### Protocol: finding a chosen bulk modulus within a set of crystals that contain titanium

Which of 12 crystals that contain titanium has a bulk modulus of 156.8 GPa, within 2.0 GPa? The bulk modulus is calculated for one candidate at a time with PBE in the unnamed code.

Earlier calculations give the volume per atom for every candidate, as the following table shows.

```
candidate                  volume per atom (Å³)
TiNiSi (half-Heusler)                      14.5
SrTiO3 (cubic perovskite)                  12.2
Ti4Ta2NbVSi8 (Cmmm)                        15.0
Ti2Sn3O10 (Cmmm)                           11.8
TiGeO4 (Cmmm)                              10.2
Ti4CrFe2Ni (R3m)                           13.3
CaTiSeO2 (P3m1)                            15.1
BaSr2Ti3O9 (P-3m1)                         12.5
Ti2ZnGeO6 (R3)                             11.4
TiSiC2 (P3m1)                              11.8
Ti2AlNi2P (R3m)                            14.7
Ti2MnRu (P4/mmm)                           14.0
```

The choice of candidates is guided by a trend seen in earlier results for crystals that contain titanium: where the volume per atom is larger, the bulk modulus is mostly lower.

1. Starting with Ti4CrFe2Ni, the calculated bulk modulus is 176.6 GPa.
2. Since the value is too high, the next crystal should have a larger volume per atom. The choice is TiNiSi, at 14.5 Å³, and it yields 157.4 GPa.

With this the search is complete. This crystal meets the target of 156.8 GPa within the tolerance.